For Al2AgAu (P-1), we look for the share of Ag replaced by Pt at which the volume per atom equals 16.577 Å³ within 0.030 Å³. Each run uses r2SCAN in the unnamed plane-wave code. The setting must come from the list 0, 25, 50, 75 and 100 %, as these are the only values at which a run is possible.

A first calculation at 0 % returns 16.928 Å³. An extreme setting starts the search, and its result exceeds the target. This leaves candidates on one side only. Among them, 25 % comes next and gives 16.868 Å³. The last step goes the right way but not far enough, so we move on to 50 %. It gives 16.806 Å³. The last change points the right way without reaching the target, so we push on to 100 %. There we find 16.380 Å³. A straight line through the last two runs reaches the target at about 77 %. The nearest available setting is 75 %, and it gives 16.596 Å³. With this value inside the tolerance, the search stops. It takes five runs in all.

The following table lists every run described above, in the order in which it was made.

```
share replaced (%)  volume per atom (Å³)
0                                 16.928
25                                16.868
50                                16.806
100                               16.380
75                                16.596
```